Search among films with (11-20) faces that contain selenium for a given band gap

Among 13 films with (11-20) faces that contain selenium, which one reaches a band gap of 0.8 eV within 0.1 eV? PBEsol calculations in VASP test one candidate at a time.

Earlier calculations give the mean nearest-neighbour distance of each candidate:

```
candidate          crystal structure                     film  mean nearest-neighbour distance (Å)
GaIn2Te2Se(11-20)               P3m1                    8.4 Å                               2.7389
ZnAlAsSe(11-20)                  R3m                    6.0 Å                               2.4087
ZnCdSeS(11-20)                   R3m                    4.1 Å                               2.3340
MgCdSeS(11-20)                     –   8 Å, Se at the surface                               2.4606
Hg2TeSe(11-20)                   R3m                    9.0 Å                               2.6503
MgZnSe2(11-20)                     –  10 Å, Se at the surface                               2.4450
Cd5SeS4(11-20)                   R3m                    6.2 Å                               2.4870
MgZnSeS(11-20)                  P3m1                   10.0 Å                               2.3745
Zn2SeS(11-20)                    R3m                    7.8 Å                               2.3045
Mg4TeSeS2(11-20)                P3m1                    8.4 Å                               2.4554
Mg3TeSeS(11-20)                 P3m1                    8.5 Å                               2.4990
CdHgSeS(11-20)                  P3m1                    6.4 Å                               2.5070
PdTeSe(11-20)                   P3m1                    9.8 Å                               2.5039
```

Among films with (11-20) faces that contain selenium, a larger mean nearest-neighbour distance has mostly gone with a smaller band gap in earlier results, and the search uses this as a guide.

For the first candidate, Mg4TeSeS2(11-20), the band gap comes out as 2.5 eV.

The value is too high. With a larger mean nearest-neighbour distance of 2.6503 Å, Hg2TeSe(11-20) is next and gives 0.6 eV.

This is too low, so the next candidate has a smaller mean nearest-neighbour distance: CdHgSeS(11-20), at 2.5070 Å. It gives 1.5 eV.

The search ends without a match. From the results so far and the rule that guided the search, the wanted crystal should have a mean nearest-neighbour distance between 2.5070 Å and 2.6503 Å, yet no untried candidate falls in that range. The closest result was 0.6 eV, for Hg2TeSe(11-20).